## A search through crystals of three elements for a given Fermi velocity

The task is to find a crystal among 11 crystals of three elements whose Fermi velocity is 4.16 ×10⁵ m/s. A deviation of 0.10 ×10⁵ m/s is allowed. We calculate one candidate after another with PW91 in FLEUR MaX-R8.1. Before these calculations, all structures were relaxed with PBE.

The following table gives the known mean atomic mass of every candidate.

| candidate | mean atomic mass (u) |
|---|---|
| TiAl2Co (P3m1) | 40.19 |
| NiPtRu2 (C2/m) | 113.98 |
| NbSiC2 (P-4m2) | 36.25 |
| InCo2Cu (P3m1) | 74.06 |
| HfWN2 (P-3m1) | 97.59 |
| TaWSi2 (P-6m2) | 105.24 |
| TaSiC2 (P-4m2) | 58.26 |
| FeCo2Si (Heusler) | 50.45 |
| Ni2SiGe (Pmm2) | 54.53 |
| AuRhSn2 (P-3m1) | 134.32 |
| TaWN2 (Imm2) | 98.20 |

Among crystals of three elements, a higher mean atomic mass mostly goes with a higher Fermi velocity. This is known from earlier results. It guides the choice of candidates. First comes TaSiC2. The calculated Fermi velocity is 4.00 ×10⁵ m/s. The result is below the target. The next candidate should have a higher mean atomic mass. We take InCo2Cu, whose mean atomic mass is 74.06 u. It gives 2.90 ×10⁵ m/s. Against the rule of thumb, InCo2Cu moved the result away from the target. So the mean atomic mass does not explain everything. The search continues. We are below the target. Next is HfWN2, with a higher mean atomic mass of 97.59 u. Its result is 4.17 ×10⁵ m/s. The result is close enough to the target. This crystal is the answer.